# Matching a required mean nearest-neighbour distance within a set of crystals that contain aluminium

Using LDA in CP2K, calculate the mean nearest-neighbour distance of 12 crystals that contain aluminium one by one until one comes to 2.612 Å within 0.030 Å.

Candidates with their known mean atomic mass:

| candidate | structure | mean atomic mass (u) |
|---|---|---|
| Al2Ge2Se5 | P-3m1 | 66 |
| ScAlGaN3 | Imm2 | 31 |
| Al2SbP | R3m | 52 |
| Al3GaSb4 | I-42m | 80 |
| AlGa4InAs6 | Cm | 73 |
| Al3As2P | P3m1 | 44 |
| CdAl2O4 | spinel | 33 |
| InAlN2 | P3m1 | 42 |
| AlIn3N4 | P3m1 | 53 |
| AlIn4Sb4P | P4mm | 100 |
| MgZn2Al2Si3N8 | Pm | 25 |
| Al4Sb3As | Cmmm | 69 |

In earlier results for crystals that contain aluminium, a larger mean nearest-neighbour distance was mostly found together with a higher mean atomic mass. This steers the choice.

Began with Al3As2P and got 2.393 Å. Going to a higher mean atomic mass because the value is too low: AlIn3N4, mean atomic mass 53 u, result 2.039 Å. Against the rule of thumb, AlIn3N4 ends up further from the target. Evidently the mean atomic mass alone does not decide it. Continuing the search. Result below target. Next candidate Al3GaSb4, whose mean atomic mass of 80 u is higher. It gives 2.633 Å. This crystal meets the target of 2.612 Å. Search ended after three runs.